## Searching among crystals of four elements for a target minimum direct gap

The question here is which of 12 crystals of four elements has a minimum direct gap of 2.32 eV, within 0.10 eV. The minimum direct gap is calculated for one candidate at a time with r2SCAN in GPAW.

Earlier calculations give the formation energy of each candidate, as listed below.

| candidate | formation energy (eV/atom) |
|---|---|
| SiSnPb2P4 (I-4) | 0.0173 |
| CdAg2SnS4 (I-42m) | -0.4676 |
| Al2BAsP2 (I-4m2) | -0.3517 |
| ZrSnPb2O6 (Fm-3m) | -2.1359 |
| SrMnSbF (P4/nmm) | -2.0633 |
| Mg2CdWO6 (Imm2) | -2.1668 |
| ZnCd2HgS4 (P3m1) | -0.6970 |
| HgGeH2O4 (Pmc2_1) | -1.0744 |
| ZnAlSbSe (R3m) | -0.5339 |
| Ge4SnTe4Se (Cm) | -0.0958 |
| ZnBeSn2As4 (I-4) | -0.2624 |
| BaZr2PbO6 (Cm) | -3.1501 |

Earlier results for crystals of four elements show that those with a higher formation energy mostly have a smaller minimum direct gap. This guides the choice among the candidates.

1. A first calculation for ZnBeSn2As4 yields 0.80 eV.
2. With the value too low, HgGeH2O4 follows, having a lower formation energy of -1.0744 eV/atom. It gives 0.89 eV.
3. To bring the value up, the next candidate is ZrSnPb2O6, whose formation energy is lower at -2.1359 eV/atom. The result is 3.00 eV.
4. Drawing a straight line through the last two results places the target near a formation energy of -1.7938 eV/atom. The closest remaining candidate is SrMnSbF, with -2.0633 eV/atom, which yields 1.13 eV.

After four runs, the search ends without a match. Going by the results so far and the rule that guided the search, the wanted crystal should have a formation energy between -2.1359 eV/atom and -2.0633 eV/atom, yet none of the untried candidates falls in that range. The closest result was that of ZrSnPb2O6, with 3.00 eV.